The aim is to find the pressure at which the band gap of MgZn2O3 (P-3m1) reaches 2.63 eV, within 0.02 eV. This is determined by a series of r2SCAN calculations in the unnamed code. The geometries were taken from an earlier relaxation with PBE. Within this study, a crystal can be evaluated at 0, 3, 6, 9 and 12 GPa only.

Starting at 0 GPa, one obtains 2.37 eV. The first run lay at the limit of the available settings, and its value is too low. Of the settings left, 6 GPa is taken next. The result is 2.57 eV. A linear estimate from the last two runs places the target near 7.8 GPa. The closest setting available is 9 GPa, which yields 2.66 eV. Although 2.63 eV lies between the results for 6 GPa and 9 GPa, which are adjacent among the available settings, neither result falls within the tolerance. Of the two, 9 GPa comes closest, with 2.66 eV. Interpolating linearly gives an estimate of about 8.0 GPa.